Using LDA in VASP 6.6.1, we calculate the minimum direct gap of 16 crystals of space group R3 one at a time until one lies within 0.20 eV of 4.05 eV. Structure relaxation was done separately, with PBEsol, before these runs.

The mean atomic mass of every candidate is already known and is listed below.

| candidate | mean atomic mass (u) |
|---|---|
| Sc3GaO6 | 30 |
| Zn3TeO6 | 42 |
| Sc3AlO6 | 26 |
| ScAlIn2O6 | 40 |
| Si6GeC5 | 25 |
| Y3AlO6 | 39 |
| MgSc2HfO6 | 39 |
| AlGa4InP6 | 51 |
| Lu4Y2O9 | 68 |
| Ge3Sn3N8 | 49 |
| AlGaIn2O6 | 42 |
| ZrCdAu6Se6 | 133 |
| YAlIn2O6 | 44 |
| AlGa3O6 | 33 |
| TiRuBi2O6 | 66 |
| LuAlIn2O6 | 53 |

Earlier results for crystals of space group R3 suggest a rule. Those with a higher mean atomic mass mostly show a smaller minimum direct gap, and this steers the choice.

1. Starting with AlGaIn2O6, we get 2.30 eV.
2. The result falls short of the target. We pick a crystal with a lower mean atomic mass, Sc3AlO6 at 26 u, and obtain 4.40 eV.
3. Drawing a straight line through the last two results gives a mean atomic mass of about 29 u for the target. Next, then, is Sc3GaO6 (30 u), with 4.15 eV.

With this result the target of 4.05 eV is met, and the search among the crystals is complete.